## AlBN2 (P-62m): the pressure required for a specified minimum direct gap

To locate the pressure giving a minimum direct gap of 2.463 eV (within 0.020 eV) for AlBN2 (P-62m), a series of rev-vdW-DF2 calculations was run in VASP 6.6.1. The grid of settings comprised 0, 1, 2 and 4 GPa only.

The search began at 4 GPa, where the value was 2.300 eV. The starting run was made at the end of the available range, and its value was too low. Only settings on one side were left, and 2 GPa was tried next. It gave 2.452 eV. This agreed with the target of 2.463 eV within the tolerance, and no more runs were needed after two runs.